We look for the biaxial strain in the (0001) plane at which Ti3Co3Si2Ge (P-6) has a strain normal to the plane of 1.810 %, within 0.200 %, using PBE in Quantum ESPRESSO. The set of possible settings is limited to -2, -1, +1 and +2 %.

At +1 %, the first result is -1.055 %.
So far the result is too low, and a crystal that is stretched in a plane usually gets thinner across it. That points to -1 % as the next setting. It gives 0.966 %.
From the last two runs, a linear estimate places the target at about -1.8 %. At -2 %, the nearest available setting, we obtain 1.931 %.
This is within the tolerance, so the search ends here.

The table below lists every run described above, in the order in which it was made.

```
strain (%)  normal strain (%)
1                      -1.055
-1                      0.966
-2                      1.931
```